# Target formation energy in crystals of space group Pm that contain phosphorus

We search 12 crystals of space group Pm that contain phosphorus for a formation energy of -0.4845 eV/atom, within 0.0100 eV/atom. One candidate is calculated at a time, with PBEsol in VASP 6.6.1. Earlier calculations provide the mean nearest-neighbour distance for all candidates, as listed here.

| candidate | mean nearest-neighbour distance (Å) |
|---|---|
| Al3GaAs2P2 | 2.39 |
| FeCoSb2PS | 2.32 |
| Li6VPO8 | 1.75 |
| Co2Sb2PS | 2.31 |
| Al10Sb5As2P3 | 2.48 |
| Ta2W3MoB2P2 | 2.27 |
| Al2Ga2SbP3 | 2.40 |
| In3AsP2 | 2.56 |
| Fe2Sb2PS | 2.32 |
| Fe6Ni2AsP3 | 2.20 |
| Al2GaIn5Sb2P6 | 2.50 |
| Al2Ga4SbP5 | 2.38 |

For crystals of space group Pm that contain phosphorus, earlier results link the two properties. Those with a larger mean nearest-neighbour distance mostly have a higher formation energy. The next candidate is chosen on this basis. The search begins with Al3GaAs2P2, which gives -0.4518 eV/atom. The result is above the target. Next is Al2Ga4SbP5, whose mean nearest-neighbour distance is smaller, at 2.38 Å. It gives -0.3437 eV/atom. Against the rule of thumb, Al2Ga4SbP5 moved away from the target. Other factors than mean nearest-neighbour distance matter too. We go on. To bring the value down, we pick a crystal with a smaller mean nearest-neighbour distance: FeCoSb2PS, at 2.32 Å. This gives -0.3735 eV/atom. Too high. We pick a candidate with a smaller mean nearest-neighbour distance, Co2Sb2PS (2.31 Å). The result is -0.4165 eV/atom. This is too high. So a crystal with a smaller mean nearest-neighbour distance is next: Ta2W3MoB2P2, with 2.27 Å. It gives -0.4060 eV/atom. The result for Ta2W3MoB2P2 moved away from the target, against the rule of thumb. So mean nearest-neighbour distance is not all that counts. The search goes on. Since the value is too high, Fe6Ni2AsP3 follows. Its mean nearest-neighbour distance of 2.20 Å is smaller. The calculation gives -0.4860 eV/atom. This crystal meets the target of -0.4845 eV/atom. The search ends here.